The question is which of 9 crystals of space group P6_3/mmc has a maximum zone-centre phonon frequency without LO shift of 215.58 cm⁻¹, to within 9.00 cm⁻¹. The maximum zone-centre phonon frequency without LO shift is calculated for one candidate at a time with CP2K 2026.2 at the optB88-vdW level.

The bulk modulus of every candidate is already known from previous calculations. The values are as follows.

<table>
<tr><th>candidate</th><th>bulk modulus (GPa)</th></tr>
<tr><td>Ge</td><td>55.1</td></tr>
<tr><td>GaP</td><td>39.0</td></tr>
<tr><td>LiTaSe2</td><td>73.0</td></tr>
<tr><td>ReTe2</td><td>40.4</td></tr>
<tr><td>MoSe2</td><td>46.1</td></tr>
<tr><td>LiTaTe2</td><td>56.1</td></tr>
<tr><td>BP</td><td>71.2</td></tr>
<tr><td>InSe</td><td>25.8</td></tr>
<tr><td>WSe2</td><td>47.4</td></tr>
</table>

Earlier results for crystals of space group P6_3/mmc show that those with a higher bulk modulus mostly have a higher maximum zone-centre phonon frequency without LO shift, and this guides the choice of candidate.

Starting with GaP, one obtains a maximum zone-centre phonon frequency without LO shift of 430.03 cm⁻¹.

The value lies above the target, and InSe, whose bulk modulus of 25.8 GPa is lower, is tried next. The result is 215.36 cm⁻¹.

The result agrees with the target of 215.58 cm⁻¹ to within the tolerance, so this crystal is the one required.